## Strain along [100] under uniaxial stress as a means to set the density of V2CoSe4 (C2/m)

The target is a density of 6.994 g/cm³ ± 0.005 g/cm³ for V2CoSe4 (C2/m). The required strain along [100] under uniaxial stress is found from PBEsol runs in GPAW. Calculations are available only at -1, 0, +1 and +2 %.

Starting at -1 % gives 7.062 g/cm³. The value is too high. Since stretching a crystal usually lowers its density, the next setting is +1 %, which gives 6.993 g/cm³. This is within tolerance of the target, and no further runs are needed. Between the runs, interpolation gives about +0.97 % for exactly 6.994 g/cm³.